The band gap of Mg3BN3 (P4/mmm) depends on the biaxial strain in the (001) plane. We look for the biaxial strain in the (001) plane that gives 1.493 eV, within 0.020 eV. For this we run HSE06 calculations in VASP. The structures used here come from an earlier relaxation with r2SCAN. Only a fixed set of settings is available. These are -2, -1, 0, +1 and +2 %.

A first run at 0 % gives 1.255 eV.

We are below the target. With one run, the trend is unknown. The next run is at +2 % and gives 1.039 eV.

A linear estimate from the last two runs points to about −2.2 %. We take the nearest setting, −2 %. The result is 1.482 eV.

This value is close enough to the target. No further runs are needed.